For PdPt4 (R-3m) I look for the share of Pd replaced by Au that brings the volume per atom to 15.870 Å³, give or take 0.030 Å³, using PBE in VASP. I can only run the calculations at 0, 33.3, 66.7 and 100 %.

The first setting I try is 33.3 %. Result: 15.691 Å³.
That is too low, and one run does not tell me which way to move, so I try 0 % next. It gives 15.530 Å³.
From a straight line through the last two runs the target should lie at about 70 %. At 66.7 %, the closest I can use, I get 15.861 Å³.
That is within the tolerance, so I stop here after three runs.

All runs described above are listed below in the order I made them.

| share replaced (%) | volume per atom (Å³) |
|---|---|
| 33.3 | 15.691 |
| 0 | 15.530 |
| 66.7 | 15.861 |